Finding the pressure that sets the lattice parameter a of AlGaCu6 (Pmm2)

At which pressure does the lattice parameter a of AlGaCu6 (Pmm2) reach 4.13 Å, within 0.01 Å? Calculations with PBEsol in GPAW answer this. Only the values 0, 5, 10 and 15 GPa can be sampled in the calculations.

The first run, at 0 GPa, gives 4.20 Å. The value so far is too high. We know that pressure usually shortens the lattice parameters. The next run therefore used 5 GPa. It gave 4.16 Å.

A straight line through the last two runs reaches the target at about 8.8 GPa. The nearest available setting is 10 GPa, which gives 4.12 Å. This is within the tolerance of the target. The search ends here.

The table below lists all runs in the order in which they were made.

| pressure (GPa) | a (Å) |
|---|---|
| 0 | 4.20 |
| 5 | 4.16 |
| 10 | 4.12 |